## Identification of a crystal with a prescribed shear modulus among crystals of space group Fm-3m

Among 12 crystals of space group Fm-3m, a crystal with a shear modulus of 60.64 GPa within 3.00 GPa is sought. The candidates are calculated one after another with PBE in VASP.

Earlier calculations provide the mean nearest-neighbour distance for each candidate, as summarized below.

```
candidate	mean nearest-neighbour distance (Å)
Rb2NaCrF6	2.201
Cs2GaTlF6	2.298
Ba2MgTeO6	2.169
Mn3Al	2.473
RbKZn2F6	2.254
TiNb3	2.848
Mg7Nb	3.107
AlFe3	2.485
BaNb2PbO6	2.220
LiLaSn2O6	2.199
Cs2AgAsCl6	2.795
HfTiPb2O6	2.163
```

The choice of candidates was guided by earlier results for crystals of space group Fm-3m, according to which those with a larger mean nearest-neighbour distance mostly show a lower shear modulus. Calculation of HfTiPb2O6 as the first candidate yields 68.86 GPa. To lower the result, a crystal with a larger mean nearest-neighbour distance is selected: RbKZn2F6 (2.254 Å). Its calculation yields 33.61 GPa. The last two results, joined by a straight line, indicate a mean nearest-neighbour distance of approximately 2.184 Å. The candidate closest to this, LiLaSn2O6 (2.199 Å), gives 80.10 GPa. The value is too high, and BaNb2PbO6, having a larger mean nearest-neighbour distance of 2.220 Å, is therefore examined. It gives 61.48 GPa. This crystal meets the target within the tolerance and is thus the one being looked for.